Here 12 crystals of space group I-4m2 are screened for a Fermi velocity of 8.433 ×10⁵ m/s, with a tolerance of 0.300 ×10⁵ m/s, by calculating one candidate after the other with PBE in GPAW 26.7.0. The candidates and their volumes per atom, as obtained in earlier calculations, are as follows:

\begin{tabular}{lr}
\hline
candidate & volume per atom (Å³) \\
\hline
FeCoPd2 & 13.609 \\
AlCuAu2 & 15.751 \\
InSi & 21.487 \\
RbMnTe2 & 35.281 \\
NiPtGe & 15.482 \\
GePb & 26.214 \\
NbAl2Ni & 14.838 \\
CoNiCuMo & 12.115 \\
FeCoPt2 & 13.794 \\
FeCoNi2 & 11.139 \\
AlCuAg2 & 15.636 \\
GaSi & 17.433 \\
\hline
\end{tabular}

In earlier results for crystals of space group I-4m2, those with a larger volume per atom have mostly had a higher Fermi velocity as well, and this guides the choice here.

The first candidate is AlCuAu2, and its Fermi velocity comes out at 9.360 ×10⁵ m/s.

That is too high, so the next candidate should have a volume per atom that is smaller: FeCoPt2, with 13.794 Å³. It gives 2.843 ×10⁵ m/s.

A linear estimate from the last two results points to a volume per atom of roughly 15.473 Å³. The nearest remaining crystal is NiPtGe (15.482 Å³), and its result is 8.228 ×10⁵ m/s.

Since this meets the target value 8.433 ×10⁵ m/s, the search is finished.